# Finding a suitable effective electron mass among single layers that contain selenium

Using LDA in VASP, we calculate the effective electron mass of 14 single layers that contain selenium one at a time until one reaches 0.581 mₑ, within 0.020 mₑ. Earlier calculations give the minimum direct gap of each candidate, as listed in the following table.

| candidate | minimum direct gap (eV) |
|---|---|
| In4TeSe2S | 1.42 |
| SnSe2 | 1.06 |
| Ba2GeSnSe4 | 0.47 |
| In2TeSe | 1.08 |
| WSeS | 1.89 |
| NbSeI2 | 0.57 |
| As2Se3 | 0.84 |
| In2Se3 | 1.26 |
| PtSnSe4 | 1.24 |
| Ga2TeSe | 1.19 |
| PtSnSeS3 | 1.57 |
| Ga4TeSe2S | 1.51 |
| WSe2 | 1.75 |
| Ge2Bi2Se5 | 0.70 |

Earlier results for single layers that contain selenium show that those with a larger minimum direct gap mostly have a larger effective electron mass. This trend guides the choice among the candidates.

Starting with In2TeSe, we obtain an effective electron mass of 0.159 mₑ. Since the value is too low, we move to a crystal with a larger minimum direct gap, namely WSe2 at 1.75 eV. Its result is 0.572 mₑ. Since this result falls within the tolerance, this is the crystal that was sought, found after two runs.